For TiCu (P4/nmm), we want the biaxial strain in the (100) plane that gives a mean nearest-neighbour distance of 2.561 Å within 0.001 Å. Calculations with PBEsol in VASP 6.6.1 settle this. We can run the calculations at -1, -0.5, 0, +0.5 and +1 %, and at no other settings.

The search begins with a run at +0.5 %, which gives 2.568 Å. The current result is too high. We know that stretching a crystal usually moves its atoms apart, so we move to −0.5 %, and the value there is 2.563 Å. From the last two runs, a linear estimate places the target at about −0.90 %. At −1 %, the nearest available setting, we obtain 2.561 Å. The result lies within the tolerance, and the search is done after three runs.

The table below lists every run described above, in the order in which it was made.

```
strain (%)  mean nearest-neighbour distance (Å)
0.5                                       2.568
−0.5                                      2.563
−1                                        2.561
```